This section searches 12 crystals of three elements for one with a shear modulus of 102 GPa. A deviation of 4 GPa is allowed. Each candidate is calculated separately with PET-MAD-S 1.6+D3(BJ) in UPET 0.3.1. We begin with known values. The following table gives the volume per atom of each candidate from earlier calculations.

<table>
<tr><th>candidate</th><th>structure</th><th>volume per atom (Å³)</th></tr>
<tr><td>ZnCd2Cl6</td><td>P-3m1</td><td>23.5</td></tr>
<tr><td>Ga3InS4</td><td>P3m1</td><td>22.5</td></tr>
<tr><td>Zn4Te3Se</td><td>R3m</td><td>26.5</td></tr>
<tr><td>BaTiO3</td><td>cubic perovskite</td><td>12.6</td></tr>
<tr><td>MgZn3S4</td><td>P3m1</td><td>20.0</td></tr>
<tr><td>TaNbBi2</td><td>Imm2</td><td>22.5</td></tr>
<tr><td>Hf3Si3N8</td><td>P-6</td><td>13.3</td></tr>
<tr><td>MgPb2Br6</td><td>P-31m</td><td>32.0</td></tr>
<tr><td>Hf2SeS3</td><td>Cm</td><td>23.1</td></tr>
<tr><td>Zn2PI</td><td>R3m</td><td>25.0</td></tr>
<tr><td>V2CdO6</td><td>Fm-3m</td><td>11.2</td></tr>
<tr><td>Zn2BrCl3</td><td>P3m1</td><td>21.9</td></tr>
</table>

The choice of candidate follows earlier results. For crystals of three elements, the shear modulus mostly falls as the volume per atom rises.

The first crystal to be calculated is Zn2BrCl3. It gives 13 GPa.

The last result is below the target. So I looked for a smaller volume per atom. V2CdO6 has a volume per atom of 11.2 Å³ and gives 101 GPa.

The target of 102 GPa is met within the tolerance. The search over crystals took two runs.